## Screening crystals that contain oxygen for a target band gap

The search is for a crystal among 13 crystals that contain oxygen whose band gap is 3.5 eV within 0.2 eV. Calculations with PBE in the unnamed plane-wave code are done for one candidate at a time. For each candidate, formation energy is already known from earlier calculations and is listed here:

```
candidate    structure  formation energy (eV/atom)
AlBiO3          I4/mcm                       -2.01
ZrHfTi2N4O2         P1                       -1.96
Na3PO4           I-42m                       -2.15
BaSrHf2O6         Pmm2                       -3.31
TiZnO3          Pna2_1                       -2.31
Si3PbO8           Cmmm                       -1.96
Sr2RuGeO6         I4/m                       -1.94
KTaAl2O6          P4mm                       -2.33
SiO2            rutile                       -2.59
LiOsPb2O6        Fm-3m                       -1.22
SrVZnO4           I4mm                       -2.06
ZrHfSi2O8         C222                       -2.84
ZrO2            Pca2_1                       -3.40
```

Earlier results for crystals that contain oxygen indicate that those with a higher formation energy mostly have a smaller band gap, and the choice was guided by this. The search begins with Sr2RuGeO6. Its band gap comes out as 0.0 eV. This is too low, so a crystal with a lower formation energy is taken next: BaSrHf2O6, with a formation energy of -3.31 eV/atom. It gives 3.7 eV. The result lies within tolerance, so this is the crystal being searched for.